Goal: among 9 crystals that contain beryllium, find one with a density of 4.68 g/cm³ within 0.10 g/cm³. Each candidate is calculated in turn with r2SCAN+rVV10 using the unnamed code. Listed below: the known mean atomic mass of all candidates.

| candidate | structure | mean atomic mass (u) |
|---|---|---|
| BeCu2O2 | I4/mmm | 33.6 |
| Be2TeSe4 | I4/mmm | 65.9 |
| YBeCl5 | P4/mmm | 39.3 |
| Be2As3P | R-3m | 45.6 |
| Be2As3P | Cm | 45.6 |
| BeI2 | Ibam | 87.6 |
| BeS | zinc blende | 20.5 |
| Be2C | antifluorite | 10.0 |
| BeGeSb2 | Pmn2_1 | 81.3 |

Earlier results for crystals that contain beryllium show that those with a higher mean atomic mass mostly have a higher density. This guides the choice.

For Be2C, the first candidate, the density is 2.48 g/cm³. Below target, so the search moves to a higher mean atomic mass: Be2TeSe4 at 65.9 u gives 4.67 g/cm³. This is the crystal that was looked for. It meets 4.68 g/cm³, and the search needed two runs.